I want to know at what biaxial strain in the (0001) plane the in-plane stress of KZn2BCl2O3 (R32) comes to 1.57 GPa, within 0.20 GPa, and I determine this from PBEsol calculations run in Quantum ESPRESSO. I can run the calculation at -1.6, -0.8, +0.8 and +1.6 % and at no other setting.

Starting point: +0.8 %, with a result of 0.78 GPa. It is known that more stretching needs more tensile stress. The value I have is too low, so I stepped to +1.6 % on the appropriate side and obtained 1.67 GPa. That meets the target within tolerance. I ended the search after two runs.